At which share of Pd replaced by Pt does the volume per atom of Pd (fcc) reach 15.015 Å³, within 0.008 Å³? Answered by r2SCAN calculations in VASP. Only 0, 25, 50, 75 and 100 % are available as settings.

Start at 25 %, giving 15.033 Å³. Above target, direction unknown. Second run at 75 %: 15.199 Å³. Wrong way. Going to the other side, at 0 %: 14.991 Å³. 0 % and 25 % are neighbouring settings, and the target of 15.015 Å³ falls between their results, yet neither result is within tolerance. The search ends without a match. The closest result is 15.033 Å³, for 25 %. Linear interpolation puts the target at about 14 %.

Below is every run from this text, in run order.

<table>
<tr><th>share replaced (%)</th><th>volume per atom (Å³)</th></tr>
<tr><td>25</td><td>15.033</td></tr>
<tr><td>75</td><td>15.199</td></tr>
<tr><td>0</td><td>14.991</td></tr>
</table>